Our goal: tune the biaxial strain in the (100) plane until the band gap of Zn3Se2S (Cmc2_1) comes to 2.84 eV, to within 0.01 eV. Each run is a GLLB-SC calculation done in GPAW 26.7.0. The crystal structures were relaxed beforehand with r2SCAN, and these calculations start from those structures. The list of possible settings is short: -4.5, -3, -1.5 and 0 %. Nothing outside that list can be run.

First we try 0 %. The result is 2.78 eV. Since the first run sat at one end of the range and its value was already too low, there is only one direction left to go. So we move to -3 %, which gives 2.89 eV.

The linear estimate from the last two runs is about -1.6 %. We take -1.5 %, the nearest setting we have, which gives 2.84 eV. That is within the tolerance of the target, so the search ends here.